**Selecting a crystal from crystals that contain aluminium by its effective electron mass**

The aim is to find, among 14 crystals that contain aluminium, a crystal with an effective electron mass of 0.17 mₑ, accepted within 0.01 mₑ. Each candidate is calculated separately with PBEsol, using FLEUR MaX-R8.1. The crystal structures used here were relaxed beforehand with PBE.

Earlier calculations provide the minimum direct gap for every candidate, as shown in the following table.

| candidate | structure | minimum direct gap (eV) |
|---|---|---|
| YAl2InN4 | Cmmm | 1.3 |
| YAlO3 | cubic perovskite | 3.4 |
| InAlN2 | R-3m | 2.1 |
| YAl4N5 | I4/m | 2.7 |
| Al3InN4 | Pm | 2.0 |
| ScAl2InN4 | P3m1 | 1.6 |
| AlInO3 | R32 | 2.5 |
| LaScAl2O6 | R32 | 3.8 |
| YAlN2 | P4/mmm | 0.3 |
| AlInO3 | P6_3/mmc | 2.4 |
| Sc3Al3Ga2N8 | P3m1 | 2.6 |
| YAlGaN3 | Imm2 | 1.3 |
| AlN | wurtzite | 4.0 |
| LuYAl2O6 | P-3m1 | 3.7 |

For crystals that contain aluminium, earlier results indicate that the effective electron mass is mostly larger where the minimum direct gap is larger. The search uses this to decide which candidate to try. For the first candidate, YAlO3, the calculation gives 0.46 mₑ. The result is above the target. The search therefore moves to a crystal with a smaller minimum direct gap, YAl4N5 (2.7 eV), which gives 0.40 mₑ. To bring the value down, the next candidate should have a smaller minimum direct gap. The choice is InAlN2, at 2.1 eV, which gives 0.17 mₑ. With this result inside the tolerance, the crystal is identified, and the workflow stops after three runs.